We seek the biaxial strain in the (0001) plane at which the mean nearest-neighbour distance of MgZnSeS (P3m1) equals 2.4744 Å to within 0.0010 Å. The calculations use PBE as implemented in Quantum ESPRESSO. Runs are limited to 0, +1, +2 and +3 %, and no intermediate settings are available.

The first run, at 0 %, gives 2.4514 Å.

So far the value is too low. It is known that stretching a crystal usually moves its atoms apart. The search therefore moves to +1 %, which gives 2.4606 Å.

The change was in the right direction but too small, so we move further to +2 % and obtain 2.4699 Å.

The direction was correct, but the step was not large enough, so a run at +3 % follows. It yields 2.4750 Å.

This agrees with the target of 2.4744 Å within the tolerance, and the search ends after four runs.

Between the runs, the value 2.4744 Å itself would correspond to roughly +2.88 %.